Among 12 crystals of space group Pmn2_1, the search looks for a mean nearest-neighbour distance of 1.961 Å, within 0.020 Å. Each candidate receives its own calculation with SevenNet-0 in SevenNet 0.13.0. The following table lists the mean atomic mass of each candidate, which is already known.

| candidate | mean atomic mass (u) |
|---|---|
| ScMnNi2P2 | 46.54 |
| MgZn3O4 | 35.56 |
| Si3Sn | 50.74 |
| FeCoB2 | 34.10 |
| YTi2AuO6 | 47.76 |
| Al2SeS | 41.25 |
| Ru2AsP | 77.01 |
| Ti2Ni2SiGe | 52.31 |
| Ti2Pt2SiGe | 97.77 |
| Ti2Pd2SiGe | 68.21 |
| CoIrSi2 | 76.83 |
| FeNiB2 | 34.04 |

Earlier results for crystals of space group Pmn2_1 show that those with a higher mean atomic mass mostly have a larger mean nearest-neighbour distance. This guides the choice of candidates.

Starting with MgZn3O4, the search obtains 1.997 Å.

Since the value lies above the target, the search picks FeNiB2, whose mean atomic mass of 34.04 u is lower. It gives 1.939 Å.

That is too low, so the next candidate has a higher mean atomic mass: FeCoB2, with a mean atomic mass of 34.10 u. It gives 1.949 Å.

This crystal meets the target of 1.961 Å, so no further candidate follows.